For BaTiO3 (cubic perovskite), we search for the biaxial strain in the (001) plane that brings the minimum direct gap to 2.187 eV, within 0.006 eV. Each run uses r2SCAN in VASP 6.6.1. The available runs use -1.2, 0, +1.2 and +2.4 %, and nothing lies in between.

Starting at 0 %, we find 2.302 eV. We need a second point, because the value is too high and one run does not show the way. At +1.2 % we get 2.242 eV.

Drawing a straight line through the last two results, we expect the target at about +2.3 %. The closest setting we can use is +2.4 %, which yields 2.185 eV. This meets the target of 2.187 eV within the tolerance, after three runs in total.